Which crystal has a change in volume per atom of 4.329 %, within 0.200 %? There are 11 point defects in crystals that contain oxygen to choose from. We calculate the change in volume per atom for one at a time, with r2SCAN+rVV10 in the unnamed code. Each candidate's distance to the site's neighbours is known from earlier calculations and is shown in the table.

| candidate | crystal structure | defect | mean distance to neighbours (Å) |
|---|---|---|---|
| TaWO4 | Cmmm | 6.25% Br | 2.49 |
| MgZn2Hg3O6 | P3m1 | Al-doped, cell of 36 atoms | 1.81 |
| La2MgMnO6 | R-3 | Ca-doped, cell of 40 atoms | 2.17 |
| NiO | rock salt | Br-doped, cell of 32 atoms | 2.31 |
| Sr2RuO4 | I4/mmm | N-doped, cell of 35 atoms | 1.80 |
| Li2GeO3 | Cmc2_1 | Al-doped, cell of 36 atoms | 1.75 |
| PbO2 | Pa-3 | Se-doped, cell of 24 atoms | 2.60 |
| CaHf2PbO6 | Imm2 | Ag-doped, cell of 40 atoms | 2.56 |
| PbO | P6_3mc | Sb-doped, cell of 32 atoms | 2.07 |
| NbVO5 | Cm | Sn-doped, cell of 28 atoms | 2.03 |
| CrO3 | Ama2 | Cl-doped, cell of 32 atoms | 2.23 |

Among point defects in crystals that contain oxygen, a larger distance to the site's neighbours mostly goes with a larger change in volume per atom. This is known from earlier results, and it guides our choice. Start with TaWO4 with 6.25% Br. Its change in volume per atom is 5.550 %. The value is above the target. The next candidate should have a smaller distance to the site's neighbours. We take Br-doped NiO, whose distance to the site's neighbours is 2.31 Å. The result is 5.385 %. The result lies above the target. So we turn to Cl-doped CrO3, which has a smaller distance to the site's neighbours of 2.23 Å. Its value is 3.998 %. Summary of the search. Lower bound on the distance to the site's neighbours: 2.23 Å. Upper bound: 2.31 Å. Both bounds follow from the results so far and the search rule. Untried candidates in this range: none. Closest result: Cl-doped CrO3, with 3.998 %.